The question was which of 12 crystals of space group I4/mmm had a density of 3.08 g/cm³, within 0.20 g/cm³. The density was calculated with WC in GPAW, one candidate at a time.

The values of the mean atomic mass, known in advance for each candidate, are collected below.

```json
[
  {"candidate": "Li3ICl2", "mean atomic mass (u)": 36.44},
  {"candidate": "Na4Br2O", "mean atomic mass (u)": 38.25},
  {"candidate": "TiTaAl2", "mean atomic mass (u)": 70.70},
  {"candidate": "LaNi2Ge2", "mean atomic mass (u)": 80.31},
  {"candidate": "Cs2PdI6", "mean atomic mass (u)": 125.96},
  {"candidate": "Ge3Te2Se", "mean atomic mass (u)": 92.01},
  {"candidate": "Pb3Te2Se", "mean atomic mass (u)": 159.30},
  {"candidate": "K2Na2Br2O", "mean atomic mass (u)": 42.85},
  {"candidate": "TiAl2", "mean atomic mass (u)": 33.94},
  {"candidate": "Sn3Te2Se", "mean atomic mass (u)": 115.05},
  {"candidate": "CoNi2Sn6", "mean atomic mass (u)": 98.73},
  {"candidate": "LaRu2Ge2", "mean atomic mass (u)": 97.26}
]
```

Previous results had indicated that, among crystals of space group I4/mmm, a higher mean atomic mass usually meant a higher density, and candidates were chosen with this in view. The first crystal calculated was Pb3Te2Se. Its density came out at 8.36 g/cm³. The result exceeded the target, and a candidate with a lower mean atomic mass was chosen, TiTaAl2 at 70.70 u. This gave 7.32 g/cm³. The value lay above the target. The next candidate therefore had a lower mean atomic mass: Li3ICl2, with 36.44 u, which gave 3.01 g/cm³. This result met the target of 3.08 g/cm³ within the tolerance, so the crystal sought had been identified after three runs.